We look for a crystal with a maximum atomic spin moment of 2.440 μB, within 0.010 μB, among 11 crystals that contain erbium. Candidates are calculated one at a time with PBEsol, using the unnamed code.

Previous calculations provide the mean nearest-neighbour distance for all candidates, summarised here.

| candidate | structure | mean nearest-neighbour distance (Å) |
|---|---|---|
| ErZrC2 | R-3m | 2.3651 |
| ErS2 | P4/nmm | 2.7046 |
| ErGa3 | Cu3Au type | 2.9442 |
| ErV | WC type | 2.9811 |
| ErNbC2 | R-3m | 2.2791 |
| ErYCu2 | Heusler | 2.9547 |
| CsErS4 | P4/nbm | 2.4526 |
| CsErSe4 | P4/nbm | 2.6992 |
| ErNbMo2 | P2/m | 2.7505 |
| ErTaC2 | R-3m | 2.2740 |
| ErVC2 | R-3m | 2.1765 |

Earlier results for crystals that contain erbium show that those with a larger mean nearest-neighbour distance mostly have a smaller maximum atomic spin moment. This guides the choice of candidates.

A first calculation for ErS2 gives a maximum atomic spin moment of 2.672 μB.

The result is above the target. We therefore move to a crystal with a larger mean nearest-neighbour distance, namely ErV (2.9811 Å), which gives 2.442 μB.

With this result, the search for a crystal near 2.440 μB is complete.